Finding the strain along [001] under uniaxial stress at which SrTe (rock salt) reaches a target lattice thermal conductivity at 300 K

The task is to find the strain along [001] under uniaxial stress at which SrTe (rock salt) has a lattice thermal conductivity at 300 K of 9.79 W/(m K), to within 0.06 W/(m K). Each run uses PBEsol in VASP. Runs can only be done at -3, -2, -1 and 0 %. Nothing in between is available.

Starting at 0 %, the calculation returns 9.38 W/(m K). Run 1 was at an end of the available range. The value was too low. The search continues on the one remaining side. Setting −1 % gives 9.75 W/(m K). The target of 9.79 W/(m K) is met within the tolerance, and the search finishes after two runs.